To find the pressure that gives Al2AsP (R3m) a lattice parameter c of 19.083 Å (within 0.020 Å), I ran VASP with PBEsol at several settings. Keep in mind that the settings are limited to 0, 1.5, 3 and 6 GPa.

First I tried 0 GPa. The result was 19.316 Å. So far the value is too high. Since pressure usually shortens the lattice parameters, the next setting should be 1.5 GPa. It gives 19.199 Å. From the last two runs, a linear estimate gives roughly 3.0 GPa. So I ran 3 GPa, the nearest setting. That gave 19.091 Å. This lies within the tolerance of the target. The search took three runs.